The question is at which share of Si replaced by Ge the formation energy of Si3N4 (Fd-3m) reaches -0.082 eV/atom, within 0.050 eV/atom. It is answered by calculations with PBEsol in VASP. At settings other than 0, 16.7, 66.7, 83.3 and 100 %, no runs could be done.

Starting at 16.7 %, one obtains -0.965 eV/atom. Being too low, the result calls for a change of setting whose direction is not yet known. The run at 0 % gives -1.183 eV/atom. By a linear estimate based on the last two runs, the target lies at about 84 %. The next run is therefore at 83.3 %, with the result -0.288 eV/atom. The direction was correct, the step too small. Continuing to 100 % gives -0.113 eV/atom. The result therefore agrees with the target of -0.082 eV/atom within the tolerance, and no further run is needed.